The aim was to find the pressure at which the volume per atom of ZrTi3O8 (Cm) reached 10.419 Å³, within 0.100 Å³. Each run was an r2SCAN calculation in the unnamed code. The settings open to the runs were limited to 0, 5, 10 and 20 GPa.

The search began at 5 GPa, which gave 12.308 Å³. The value so far was too high. Since pressure lowers the volume per atom, the next run used 20 GPa, which gave 10.359 Å³. That value was close enough to 10.419 Å³, and the search stopped there, having taken two runs. Interpolating between the runs put exactly 10.419 Å³ at about 19.54 GPa.